For TiVN2 (Pmm2), the biaxial strain in the (010) plane required for a Fermi velocity of 2.24 ×10⁵ m/s within 0.01 ×10⁵ m/s is located by successive PBEsol runs in SIESTA. Calculations are available only at the following settings: -1, 0, +1 and +2 %.

Starting at +1 %, the calculation returns 2.11 ×10⁵ m/s.
Too low. To determine the trend, a second run is made at −1 %, yielding 2.24 ×10⁵ m/s.
This meets the target of 2.24 ×10⁵ m/s within tolerance, and the search stops.